# Tuning the mean nearest-neighbour distance of MgCdS2 (P4/mmm) by adjusting the thickness of a film with (110) faces

We want to find the thickness of a film with (110) faces at which MgCdS2 (P4/mmm) has a mean nearest-neighbour distance of 2.6425 Å, allowing a tolerance of 0.0008 Å. The calculations use SevenNet-l3i5 in SevenNet. The available settings for this search are 8, 10.6, 13.3 and 15.9 Å, so the answer has to be taken from these alone.

The initial setting is 8 Å, and it gives 2.6261 Å.

With the first run at the extreme setting and its value too low, there is no room to move outward. The search proceeds with 13.3 Å and obtains 2.6360 Å.

Going further in the same direction, to 15.9 Å, gives 2.6421 Å.

This lies within the tolerance, which completes the search.

The complete set of runs, in order of execution, is given in the table that follows.

| thickness (Å) | mean nearest-neighbour distance (Å) |
|---|---|
| 8 | 2.6261 |
| 13.3 | 2.6360 |
| 15.9 | 2.6421 |